To find the biaxial strain in the (100) plane that brings the in-plane stress of ZrTi3Se8 (P-4m2) to 1.4 GPa (tolerance 0.3 GPa), we ran a series of PBEsol calculations in VASP. Only the settings -2, -1, +1 and +2 % are accessible in the present set of runs.

The first run, at +2 %, gives 2.1 GPa.

At this stage the result was too high. It is known that more stretching needs more tensile stress, so -1 % was chosen next, giving -1.4 GPa.

A straight line through the last two runs reaches the target at about +1.4 %. The nearest available setting, +1 %, gives 1.2 GPa.

This lies within the tolerance, and the search for 1.4 GPa ended after three runs.